**Search among crystals that contain sodium by volume per atom**

Using the unnamed code and PBEsol, the volume per atom of 15 crystals that contain sodium is calculated one candidate at a time until a value of 19.41 Å³ within 0.80 Å³ is found.

Values of mean atomic mass, already known, are tabulated for the candidates below.

```
candidate          mean atomic mass (u)
NaScZn4As4 (P2/m)                 62.92
Na4Mn4As3P (Pmm2)                 47.29
Na3Y3Se2S4 (P-1)                  51.82
Cs2NaYBr6 (Fm-3m)                 85.71
NaMgSb (P6_3mc)                   56.35
NaYSe2 (R-3m)                     67.46
NaBi4IO6 (P6/mmm)                 90.15
NaLi2Rh3O6 (C2/m)                 36.80
Na6VWO8 (P2)                      31.29
KNaAlGaTe4 (I222)                 83.65
Ba2NaReO6 (Fm-3m)                 57.99
NaY2CuS4 (Cmcm)                   49.07
NaScSe2 (R-3m)                    56.47
NaVSO2 (P4/mmm)                   27.60
NaTaO3 (R3c)                      50.39
```

Earlier results for crystals that contain sodium show that those with a higher mean atomic mass mostly have a larger volume per atom. For crystals that contain sodium, this is used to guide the choice.

A value of 14.02 Å³ is calculated for the first candidate, Ba2NaReO6. As the last value lies below the target, NaYSe2, with a higher mean atomic mass of 67.46 u, follows. It yields 24.92 Å³. A linear estimate from the last two results places the target at a mean atomic mass near 62.67 u. The closest remaining candidate is NaScZn4As4, at 62.92 u, which yields 19.08 Å³. This is the crystal that was looked for. The search is concluded after three runs.